# Screening phosphorus-doped crystals by change in volume per atom

The aim is to find, among 9 phosphorus-doped crystals, one whose change in volume per atom comes to 3.50 %, within 0.20 %. I ran PBEsol in the unnamed code for one candidate at a time. Earlier calculations give the distance to the site's neighbours for all candidates. I list them below.

| candidate | crystal structure | defect | mean distance to neighbours (Å) |
|---|---|---|---|
| La2CuO4 | I4/mmm | P-doped, cell of 35 atoms | 2.21 |
| ZrHf2Ta3N6 | P3m1 | P-doped, cell of 48 atoms | 2.36 |
| Sn4Pb2Se3S3 | Pm | P-doped, cell of 24 atoms | 2.85 |
| AlAgO2 | R-3m | P-doped, cell of 52 atoms | 2.32 |
| Pb2TeSe | P-1 | P-doped, cell of 32 atoms | 2.92 |
| Ga4SnSb2Te | I-42m | P-doped, cell of 32 atoms | 2.41 |
| GeSn | P3m1 | P-doped, cell of 24 atoms | 2.56 |
| CdHgS2 | Pna2_1 | P-doped, cell of 32 atoms | 2.46 |
| NbN | WC type | P-doped, cell of 36 atoms | 2.34 |

I chose candidates using a trend from earlier results for phosphorus-doped crystals. Within this group, a larger distance to the site's neighbours is mostly accompanied by a smaller change in volume per atom.

First I calculated P-doped Pb2TeSe and got −1.23 %. To bring the value up, I turned to a crystal with a smaller distance to the site's neighbours. That was P-doped Ga4SnSb2Te, at 2.41 Å, which gave −2.92 %. With P-doped Ga4SnSb2Te the value moved away from the target, which the rule of thumb did not predict. The distance to the site's neighbours is not the whole story, and I continued. To bring the value up, I turned to a crystal with a smaller distance to the site's neighbours. That was P-doped AlAgO2, at 2.32 Å, which gave 2.81 %. Too low. I picked P-doped La2CuO4 next, with a smaller distance to the site's neighbours of 2.21 Å, and obtained 3.61 %. That matches the target of 3.50 % within the tolerance, which makes this crystal the one sought. The search took four runs.